Among 12 films with (100) faces, an ionisation energy of 6.49 eV, within 0.20 eV, is sought. Each candidate is calculated in turn with PBEsol in Quantum ESPRESSO 7.5. Before these calculations, each structure was relaxed with PBE.

Earlier calculations provide the band gap listed below for each candidate.

| candidate | crystal structure | film | band gap (eV) |
|---|---|---|---|
| TiSiO4(100) | Cmmm | 9.4 Å | 0.64 |
| BaCdSbF(100) | P4/nmm | 9.3 Å | 0.81 |
| CaSc2CO2(100) | I4/mmm | 3.9 Å | 0.57 |
| Cd3TeSeS(100) | Imm2 | 6.6 Å | 1.17 |
| ZrHfTi2O8(100) | I-4m2 | 6.8 Å | 3.14 |
| CO2(100) | P4_12_12 | 6.1 Å | 4.92 |
| SiGe(100) | C2/m | 11.9 Å, H-capped | 0.83 |
| TiGeO4(100) | Cmmm | 16.2 Å | 1.15 |
| HfO2(100) | Pca2_1 | 10.5 Å | 4.19 |
| Al5SbAsP3(100) | – | 8 Å, Sb at the surface | 1.16 |
| Hf2SO3(100) | – | 10 Å, S at the surface | 1.97 |
| In3SbP2(100) | Imm2 | 8.7 Å | 1.00 |

Among films with (100) faces, those with a larger band gap have mostly had a higher ionisation energy in earlier results, and the search uses this.

1. The search starts with BaCdSbF(100), which gives 3.27 eV.
2. The value falls short of the target, so the next candidate has a larger band gap. ZrHfTi2O8(100), at 3.14 eV, gives 7.20 eV.
3. The value lies above the target, so Hf2SO3(100) is chosen for its smaller band gap, 1.97 eV. It yields 6.62 eV.

The result is within the tolerance. This crystal is the one sought, found after three runs.